Searching crystals of space group Immm that contain nitrogen for a chosen density

We look for a crystal with a density of 6.239 g/cm³ within 0.200 g/cm³ among 12 crystals of space group Immm that contain nitrogen. Each candidate gets its own PET-MAD-S 1.6 calculation in UPET. The mean atomic mass is known beforehand for every candidate, as the table shows.

```
candidate    mean atomic mass (u)
ZrNb4N5                      53.3
Zr4HfN5                      61.3
Sc2Al2InN5                   32.9
TiNb4N5                      49.0
Ti2NbCN2                     38.1
Hf3Ti4N7                     58.9
Sc3In2N5                     43.5
Y2AlN3                       41.1
Ti4VCN4                      31.0
ZrNb2N3                      53.2
Zr3Hf2Si2N3                  72.9
HfNb4N5                      62.0
```

Among crystals of space group Immm that contain nitrogen, a higher mean atomic mass mostly goes with a higher density, according to earlier results. This guides our choice of candidates. A first calculation for Ti4VCN4 yields 5.434 g/cm³. The value lies below the target, so the next candidate has a higher mean atomic mass: Ti2NbCN2 at 38.1 u, giving 6.213 g/cm³. This meets the target 6.239 g/cm³, so this crystal is the one we look for. The search ends after two runs.